### Finding a chosen minimum direct gap among crystals of space group Amm2

Using VASP with LDA, candidates among 12 crystals of space group Amm2 are calculated one by one until one has a minimum direct gap of 2.870 eV, within 0.070 eV. Each candidate already has a calculated formation energy. These are:

```
candidate   formation energy (eV/atom)
Ba2HfTiO6                      −3.6557
La2I3Br3                       −2.1325
VAlPb2O6                       −2.3745
Sr2TiPbO6                      −2.7462
BaHf2PbO6                      −3.3711
YAuS2O8                        −1.9216
La2I3F3                        −2.9735
RbNa5S6                        −0.9143
Ga3InAs2P2                     −0.2975
La2I3Cl3                       −2.2524
TaNbAg2O6                      −2.0926
Sr2HfPbO6                      −2.8757
```

Choice of candidate uses a trend from earlier results: among crystals of space group Amm2, those with a higher formation energy mostly have a smaller minimum direct gap.

First candidate: TaNbAg2O6, with a minimum direct gap of 1.323 eV. To bring the value up, Ba2HfTiO6 is chosen (formation energy −3.6557 eV/atom, lower). Result: 2.883 eV. Match found. The search ends with this crystal.